Target: a minimum direct gap of 2.321 eV for ScInN2 (R-3m), within 0.010 eV. Variable: strain along [0001] under uniaxial stress. Method: PBE in the unnamed code. The available settings are restricted to -1.5, 0, +1.5 and +3 %.

A first calculation at -1.5 % gives 2.349 eV. Because the starting setting lies at the edge of the range and its result is too high, the remaining settings all lie on one side. Of these, 0 % is run next and yields 2.325 eV. The result matches 2.321 eV within the tolerance. The search ends here.